At which biaxial strain in the (001) plane does the volume per atom of MgO (rock salt) reach 9.38 Å³, within 0.02 Å³? We answer this with r2SCAN calculations in the unnamed code. The setting must come from the list -0.8, 0, +0.8 and +1.6 %, as these are the only values at which a run is possible.

We start the search at 0 %, which gives 9.29 Å³. So far the value is too low. Given that stretching a crystal usually gives it more volume, the search turns to +0.8 %, where the calculation yields 9.39 Å³. With this value inside the tolerance, the search stops. It takes two runs in all.